## Which biaxial strain in the (010) plane gives TiSi2 (Cmcm) the density we want

Goal: find the biaxial strain in the (010) plane at which the density of TiSi2 (Cmcm) is 4.061 g/cm³, give or take 0.006 g/cm³. The calculations are done with PET-MAD-S 1.6 in UPET 0.3.1. The available settings are 0, +0.5, +1 and +1.5 %, and no others can be run.

At +0.5 %, the first calculation gives 4.048 g/cm³.

So far the result is too low. The physics helps here: stretching a crystal usually lowers its density. Following that, we go to 0 %, which gives 4.077 g/cm³.

Neither 0 % nor +0.5 % gets within the tolerance, even though the target of 4.061 g/cm³ lies between their results and no other setting sits between them. +0.5 % comes closest with 4.048 g/cm³. Drawing a straight line between the two results gives about +0.28 % for the target.